Search over strain along [0001] under uniaxial stress for a chosen minimum direct gap of LiInO2 (R-3m)

Which strain along [0001] under uniaxial stress gives LiInO2 (R-3m) a minimum direct gap of 4.032 eV, within 0.006 eV? Each run is an HSE06@PBE calculation in GPAW. Before the calculations, each structure was relaxed using PBEsol. Calculations can be done at -1.5, -0.75, 0, +0.75 and +1.5 % only.

First run at -1.5 %: 4.063 eV.

The first run used a setting at one end of the available range, and its value came out too high. Only settings on one side remain, so the next run uses 0 %. It gives 4.004 eV.

The last two points put the target near -0.71 % on a straight line. Run at -0.75 %, the nearest available, gives 4.034 eV.

This meets the target within the tolerance, and no further runs are needed.